For CdH2O2 (single layer), the biaxial strain in its plane is sought at which the maximum zone-centre phonon frequency without LO shift equals 3784 cm⁻¹, within 1 cm⁻¹. Calculations with PET-OMat-S, carried out in UPET 0.3.1, provide the answer. Calculations can be performed only at the following settings: -2, -1, 0, +1 and +2 %.

The initial run is made at 0 %. It gives 3788 cm⁻¹. The result lies above the target. To establish which way to move, a second run is made at +2 %, yielding 3778 cm⁻¹.

Drawing a straight line through the two most recent results, one expects the target at roughly +0.8 %. At +1 %, the nearest setting to this, the value is 3783 cm⁻¹. It agrees with the target of 3784 cm⁻¹ within the tolerance, which concludes the search.